Using MACE 0.3.16 with MACE-MPA-0, we go through 10 crystals with the rock-salt structure, one at a time, to find a maximum zone-centre phonon frequency without LO shift of 352 cm⁻¹ within 9 cm⁻¹.

Here is the bulk modulus of each candidate, as found in earlier calculations.

```
candidate  bulk modulus (GPa)
TaC                    384.95
TiC                    274.58
TiSi                   113.53
ScS                    105.25
YS                      89.80
HfC                    287.65
YSb                     58.38
VC                     351.51
ZrC                    277.24
HfN                    283.43
```

Among crystals with the rock-salt structure, a higher bulk modulus has mostly gone with a higher maximum zone-centre phonon frequency without LO shift in earlier results, which helps us decide what to try.

First up is YS. Its maximum zone-centre phonon frequency without LO shift is 240 cm⁻¹. That is too low, so the next candidate should have a higher bulk modulus: TiC, with 274.58 GPa. It gives 461 cm⁻¹. We need to come down, so we try a lower bulk modulus: TiSi at 113.53 GPa, which gives 357 cm⁻¹. That meets the target of 352 cm⁻¹, and this crystal is the one we were after.